TiB (Pnma): share of Ti replaced by Hf required for a given lattice parameter a

At which share of Ti replaced by Hf does the lattice parameter a of TiB (Pnma) come to 6.18 Å, within 0.01 Å? This is determined by calculations with PBEsol in VASP. Only 0, 6.25, 12.5 and 25 % are available as settings for the runs.

Starting at 12.5 %, the result is 6.12 Å.

This is too low, and the direction is not yet known. A second run at 25 % gives 6.18 Å.

This is within tolerance of the target, and the search ends.